Among 10 crystals that contain ruthenium, a crystal is sought whose mean nearest-neighbour distance equals 2.6697 Å to within 0.0300 Å. Candidates are calculated one after the other with PBE in GPAW 26.7.0. The following table gives the mean atomic mass of every candidate, which is known in advance.

```
candidate  structure  mean atomic mass (u)
Ta2Al3Ru3       Pmmm                  93.3
CoRu          P4/mmm                  80.0
MnRuSn4         I422                 105.1
Al2CoRu       P4/mmm                  53.5
NbRu6Mo       P4/mmm                  99.4
RuWO4           Cmmm                  58.2
IrRu2WO8        P2/m                  58.8
TiAl2Ru2W       Imm2                  81.3
TiNiRuSi2      I-4m2                  52.8
RuSi       CsCl type                  64.6
```

Earlier results for crystals that contain ruthenium show that those with a higher mean atomic mass mostly have a larger mean nearest-neighbour distance. This guides the choice of candidates.

1. Starting with RuSi, the calculation gives a mean nearest-neighbour distance of 2.5468 Å.
2. As the value falls short of the target, the next candidate is chosen with a higher mean atomic mass. This is CoRu (80.0 u), which yields 2.5794 Å.
3. The result lies below the target. Moving to a higher mean atomic mass, the next candidate is TiAl2Ru2W, at 81.3 u, and it gives 2.6216 Å.
4. This is too low, so a crystal with a higher mean atomic mass is taken next: Ta2Al3Ru3, whose mean atomic mass is 93.3 u. It gives 2.6658 Å.

This candidate meets the target of 2.6697 Å: Ta2Al3Ru3 gives 2.6658 Å. The search required four runs.